# Formation energy across crystals of the Cu3Au type that contain palladium: progress toward a match

The question for this part of the work was which of 13 crystals of the Cu3Au type that contain palladium reaches a formation energy of -0.34 eV/atom, within 0.02 eV/atom. We answered it with PET-OMat-S calculations in UPET 0.3.1, one candidate after another. The table below lists the mean nearest-neighbour distance of the candidates, taken from calculations carried out earlier.

| candidate | mean nearest-neighbour distance (Å) |
|---|---|
| FePd3 | 2.749 |
| Cu3Pd | 2.623 |
| Co3Pd | 2.578 |
| Mg3Pd | 2.975 |
| V3Pd | 2.707 |
| Pd3Ir | 2.767 |
| Ni3Pd | 2.570 |
| CoPd3 | 2.731 |
| Pd3Pt | 2.788 |
| MgPd3 | 2.806 |
| CuPd3 | 2.737 |
| PdIr3 | 2.748 |
| LaPd3 | 2.991 |

Among crystals of the Cu3Au type that contain palladium, a larger mean nearest-neighbour distance has generally gone together with a lower formation energy in earlier results, so the search was steered accordingly.

For LaPd3, the first candidate, the formation energy turned out to be -0.81 eV/atom. With the value below the target, we moved to Pd3Ir, whose mean nearest-neighbour distance of 2.767 Å is smaller, and found 0.13 eV/atom. This is too high, so we turned next to a crystal with a larger mean nearest-neighbour distance, namely Mg3Pd, whose mean nearest-neighbour distance is 2.975 Å. It gave -0.35 eV/atom. With this result the sought crystal had been found, and no further candidates were examined.